Among 10 crystals of two elements, we search for one whose volume per atom equals 14.64 Å³ to within 0.30 Å³. Each candidate is calculated in turn with PBEsol+D3(BJ) in GPAW.

Each candidate's mean atomic mass, known beforehand, appears in the table below.

```json
[
  {"candidate": "MoSe2 (P6_3/mmc)", "mean atomic mass (u)": 84.63},
  {"candidate": "AlRh (CsCl type)", "mean atomic mass (u)": 64.95},
  {"candidate": "AlNi (CsCl type)", "mean atomic mass (u)": 42.84},
  {"candidate": "Cu2O (Pn-3m)", "mean atomic mass (u)": 47.70},
  {"candidate": "CrB2 (P6/mmm)", "mean atomic mass (u)": 24.54},
  {"candidate": "TiPd (CsCl type)", "mean atomic mass (u)": 77.14},
  {"candidate": "ZrB2 (P6/mmm)", "mean atomic mass (u)": 37.61},
  {"candidate": "MgO2 (R-3m)", "mean atomic mass (u)": 18.77},
  {"candidate": "CdO2 (CdI2 type)", "mean atomic mass (u)": 48.14},
  {"candidate": "TlCl (CsCl type)", "mean atomic mass (u)": 119.91}
]
```

The choice of candidates is guided by earlier results for crystals of two elements, in which a higher mean atomic mass usually came with a larger volume per atom. The search starts with MgO2, whose volume per atom is found to be 9.86 Å³. This is too low, so a crystal with a higher mean atomic mass is chosen next: Cu2O, with a mean atomic mass of 47.70 u. It gives 12.45 Å³. A straight line through the last two results puts the target at a mean atomic mass of about 72.16 u. Among the remaining candidates, TiPd comes nearest, at 77.14 u, and it gives 14.82 Å³. That crystal meets the target within the tolerance, so the search concludes here, having taken three runs.